Find the pressure for which the band gap of Cu2O (Pn-3m) equals 0.859 eV, within 0.010 eV. The calculations use r2SCAN and run in VASP 6.6.1. The runs can be done at 0, 5, 10, 15 and 20 GPa. No other settings are possible.

Start with 0 GPa. The calculation returns 0.767 eV.

Since the first run sits at the end of the range and gives a value that is too low, only one direction is open. We try 5 GPa. This gives 0.855 eV. The target of 0.859 eV is reached within the tolerance. The search ends after two runs.